A search was made for the pressure at which the density of Mg5Zn3S8 (R3m) equals 3.49 g/cm³ to within 0.02 g/cm³, using PBE as implemented in VASP. Calculations are available only at 0, 2.5, 5 and 10 GPa, so the search is confined to these settings.

Starting at 10 GPa, the calculation gives 3.76 g/cm³. It is known that pressure raises the density. As the result so far was too high, the search continued with 5 GPa, yielding 3.59 g/cm³. According to a linear estimate from the last two runs, the target lies near 2.1 GPa. At 2.5 GPa, the nearest setting available, the calculation yields 3.50 g/cm³. This lies within the tolerance, and the search ended there.